## Strain along [0001] under uniaxial stress required for a given band gap of Sc2AlBiO6 (R3)

At which strain along [0001] under uniaxial stress does Sc2AlBiO6 (R3) attain a band gap of 2.61 eV, within 0.01 eV? The question was addressed by a series of PBEsol calculations in Quantum ESPRESSO 7.5. Calculations are available only at -2, -1, 0, +1 and +2 %.

The first run, at -2 %, gave 2.44 eV. The first run was made at the extreme end of the available settings, and its result was too low. Only settings on one side therefore remain, and 0 % was taken next. It gave 2.52 eV. From a straight line through the last two points, the target is expected at approximately +2.2 %, so the nearest available setting, +2 %, was used next, giving 2.61 eV. The required value of 2.61 eV is reproduced within the tolerance. No further settings were tried.